The question is at which share of Si replaced by Cd the distance to the site's neighbours of CoSi2 (fluorite) reaches 2.31 Å, within 0.01 Å. Calculations with r2SCAN in the unnamed plane-wave code answer it. Only the settings 0, 6.25, 12.5 and 25 % are available for runs.

A first calculation at 6.25 % yields 2.45 Å. The value is too high. One run gives no direction. The second run, at 25 %, yields 2.52 Å. The search went the wrong way. Going to the other side, at 0 %, gives 2.30 Å. The tolerance is met. The search is complete after three runs.